A search of crystals that contain lanthanum by degree of spin polarisation near the Fermi level

I used PBEsol in Quantum ESPRESSO to find which of 9 crystals that contain lanthanum reaches a degree of spin polarisation near the Fermi level of 16 %. The tolerance was 4 %, and each run covered one candidate. The structures were not relaxed with the method used here. That step was done with PBE. Each candidate's mean atomic mass is already available. I list them below.

| candidate | structure | mean atomic mass (u) |
|---|---|---|
| La3V3Tl2C2 | P-4m2 | 100.23 |
| KLaRu2Se6 | P4/mmm | 85.40 |
| LaCo5 | P6/mmm | 72.26 |
| La2CoO4 | I4/mmm | 57.25 |
| LaTaVO6 | P312 | 51.87 |
| LaIrPb2O6 | R-3 | 84.15 |
| LaTiAl2O6 | P4/mmm | 33.67 |
| LaCoPO | P4/nmm | 61.20 |
| La2TiFeO6 | P4/mmm | 47.75 |

For crystals that contain lanthanum, earlier results link the two properties in opposite directions. Those with a higher mean atomic mass mostly have a lower degree of spin polarisation near the Fermi level. I picked candidates on that basis.

1. I started with LaTiAl2O6, which gives 100 %.
2. The result is above the target. I moved to a crystal with a higher mean atomic mass, LaIrPb2O6 with 84.15 u. It comes out at 24 %.
3. Joining the last two results with a straight line, the target falls at a mean atomic mass of about 89.46 u. Of the remaining crystals, KLaRu2Se6 is closest, at 85.40 u. It gives 3 %.

I stopped the search after three runs without a match. We were aiming for 16 %. The results and the search rule put the wanted mean atomic mass between 84.15 u and 85.40 u. No candidate left untried has a mean atomic mass in that window. The closest was LaIrPb2O6, with 24 %.